Question: which of 17 crystals that contain carbon has a density of 10.97 g/cm³, within 0.40 g/cm³? Density was calculated one candidate at a time with PBEsol in VASP.

Known beforehand for each candidate is its mean atomic mass:

```
candidate    structure  mean atomic mass (u)
LiAgCO3           P2_1                 29.14
Si7C              C2/m                 26.08
Re6SiGeC2       P4/mmm                124.20
Sr3Zr3In2C2      P-4m2                 79.02
ZrSi7C8           P3m1                 23.99
YScC3N6             Cm                 23.09
GeSiC2            P31m                 31.18
ZrMoCN             R3m                 53.30
Ag4B3C           P-6m2                 59.49
ScGaCuC2         P-4m2                 40.45
Ta2Nb2C3N         P3m1                 74.72
CsLuScAsC         P4mm                 87.95
NbVPC            P-6m2                 46.71
Hf3TaC4         P4/mmm                 95.56
HfTi4CN4           R3m                 43.80
Hf2SiC          P4/mmm                 99.27
ZrWC                Pm                 95.69
```

For crystals that contain carbon, previous results show a trend: higher mean atomic mass, mostly higher density. The choice of candidates follows it.

1. The calculated density of Sr3Zr3In2C2, the first candidate, is 5.69 g/cm³.
2. That is below target. Next is Re6SiGeC2, with a higher mean atomic mass of 124.20 u. Result: 15.61 g/cm³.
3. Fitting a line through the last two results gives a mean atomic mass of roughly 103.07 u. Of the remaining crystals, Hf2SiC comes closest with 99.27 u, and gives 10.70 g/cm³.

This crystal meets the target within the tolerance. Total: three runs.